### SiGe (P3m1): biaxial strain in the (0001) plane required for a target density

Question: at which biaxial strain in the (0001) plane does the density of SiGe (P3m1) reach 3.81 g/cm³, within 0.01 g/cm³? Answered by calculations with PBEsol in GPAW 26.7.0. Only the following settings are open for runs: -0.75, 0, +0.75 and +1.5 %.

The first calculation, at 0 %, yields 3.90 g/cm³. The value is too high. Stretching a crystal usually lowers its density, so the search moves to +0.75 %, which gives 3.85 g/cm³. Straight-line estimate: +1.35 %. Next run at the nearest available setting, +1.5 %. Result 3.81 g/cm³. That meets the target 3.81 g/cm³ within tolerance. Search stopped after three runs.